# Finding a target band gap among crystals of space group P1 that contain oxygen

Which of 9 crystals of space group P1 that contain oxygen has a band gap of 1.6 eV, within 0.1 eV? I calculated the band gap with LDA in Quantum ESPRESSO 7.5, one candidate at a time. Below, each candidate is listed with its known mean atomic mass.

| candidate | mean atomic mass (u) |
|---|---|
| ZrSi2GeN4O2 | 30.80 |
| Zr3HfTe2S2O4 | 69.62 |
| Li4Si3GeO10 | 19.15 |
| Li4SiGe3O10 | 24.10 |
| TaGaO4 | 52.44 |
| ZrHf3Te2S2O4 | 84.17 |
| ZrHfW2O10 | 56.96 |
| K2Li8TaNbO10 | 25.80 |
| Zn4AsPH2O10 | 29.41 |

I relied on a trend seen in earlier results for crystals of space group P1 that contain oxygen: where the mean atomic mass is higher, the band gap mostly falls.

I started with Li4Si3GeO10, which gives 4.6 eV.

Too high, so I looked for a higher mean atomic mass and took ZrHf3Te2S2O4 (84.17 u). The result is 1.6 eV.

This crystal meets the target of 1.6 eV, and I ended the search here.